A value of the biaxial strain in the (001) plane is sought for which Ni2SiGe (Pmc2_1) has a volume per atom of 12.56 Å³, within 0.03 Å³. The volume per atom is calculated with LDA using GPAW 26.7.0. The available settings are restricted to -3, -1.5, 0, +1.5 and +3 %.

The first run, at 0 %, gives 12.15 Å³. The current value being too low, the next setting is taken on the side indicated by the fact that stretching a crystal usually gives it more volume. At +1.5 %, 12.36 Å³ is found. On a straight line through the last two results the target lies near +2.9 %. This is approximated by +3 %, which gives 12.55 Å³. With this result inside the tolerance, the search is complete after three runs.